Target: a volume per atom of 22.66 Å³ for As2Se3 (C2/m), within 0.07 Å³. Variable: biaxial strain in the (100) plane. Method: LDA in CP2K. Runs can be made only at 0, +1.5, +3 and +4.5 %. Settings in between cannot be run.

A first calculation at 0 % yields 22.20 Å³. Because stretching a crystal usually gives it more volume and the current value is too low, the next setting to try is +3 %. This yields 23.07 Å³. A straight line through the last two runs reaches the target at about +1.6 %. The nearest available setting is +1.5 %. It gives 22.62 Å³. The tolerance is met. The search stops here.